Candidates among crystals of space group P3m1 for a specified Young's modulus

Which of 10 crystals of space group P3m1 has a Young's modulus of 72.1 GPa, within 7.0 GPa? I calculate the Young's modulus one candidate at a time with SevenNet-l3i5 in SevenNet 0.13.0. Earlier calculations supply the following mean nearest-neighbour distances for the candidates.

| candidate | mean nearest-neighbour distance (Å) |
|---|---|
| MgHgO2 | 2.07 |
| AlGa4InP6 | 2.40 |
| YScGaN3 | 2.26 |
| AlGa4InSb6 | 2.71 |
| HfTiC2 | 2.18 |
| AlGa4InAs6 | 2.51 |
| Ti2VCN2 | 2.10 |
| TaSi7Ge4C4 | 2.14 |
| AlGa4InN6 | 1.97 |
| ZrHfCO | 2.30 |

For crystals of space group P3m1, earlier results show mean nearest-neighbour distance and Young's modulus mostly moving in opposite directions: a larger mean nearest-neighbour distance usually means a lower Young's modulus. I pick candidates accordingly.

Starting with AlGa4InN6, I obtain 214.5 GPa. Above the target, so the next candidate should have a larger mean nearest-neighbour distance. YScGaN3, at 2.26 Å, gives 197.5 GPa. The result is above the target. Next is AlGa4InAs6, whose mean nearest-neighbour distance is larger at 2.51 Å. It gives 70.8 GPa. The result is close enough to 72.1 GPa. I take this crystal as the answer.